Which biaxial strain in the (0001) plane gives ZrHf (WC type) a Fermi velocity of 3.15 ×10⁵ m/s, within 0.01 ×10⁵ m/s? We address this with WC calculations in Quantum ESPRESSO 7.5. We used structures relaxed previously with r2SCAN. Calculations are available only at -4.5, -3, -1.5 and 0 %.

We start at 0 %. This gives 3.21 ×10⁵ m/s. The first run used a setting at one end of the range and gave a value that is too high. Only settings on one side remain. The next run therefore uses -3 %, which gives 3.11 ×10⁵ m/s.

We draw a straight line through the last two results. It reaches the target at about -1.8 %. At -1.5 %, the nearest option, we obtain 3.15 ×10⁵ m/s. This agrees with the target within the tolerance, and the search ends.